### Matching a wanted volume per atom within crystals that contain magnesium

SevenNet-0 calculations in SevenNet, one candidate at a time, are used to find which of 9 crystals that contain magnesium has a volume per atom of 13.4 Å³ to within 0.5 Å³. Already available for all candidates is the mean atomic mass:

| candidate | mean atomic mass (u) |
|---|---|
| Li2MgCdAg4 (R-3m) | 72.8 |
| MgAl3GaCdO8 (R3m) | 29.7 |
| Mg2SiSnN4 (I-4) | 31.4 |
| MgZn2O3 (P-3m1) | 33.8 |
| MgSiO3 (C2/m) | 20.1 |
| MgCdSn2O4 (P3m1) | 54.8 |
| MgHgTeSe (R3m) | 107.9 |
| MgNb2O6 (Cmmm) | 34.0 |
| LiMg14Ga (Amm2) | 26.1 |

For crystals that contain magnesium, earlier results link mean atomic mass and volume per atom: where the mean atomic mass is higher, the volume per atom is mostly larger as well. This sets the order of the search.

Run 1, MgAl3GaCdO8: 10.6 Å³.

Too low, so a crystal with a higher mean atomic mass is next: MgNb2O6 (mean atomic mass 34.0 u). It gives 11.9 Å³.

Below target. Next is Li2MgCdAg4, with a higher mean atomic mass of 72.8 u: 17.9 Å³.

Too high, so a crystal with a lower mean atomic mass is next: MgCdSn2O4 (mean atomic mass 54.8 u). It gives 17.1 Å³.

The search ended without a match. Based on the results so far and the search rule, the wanted crystal should have a mean atomic mass between 34.0 u and 54.8 u, but none of the untried candidates falls in that range. The closest result was that of MgNb2O6, at 11.9 Å³.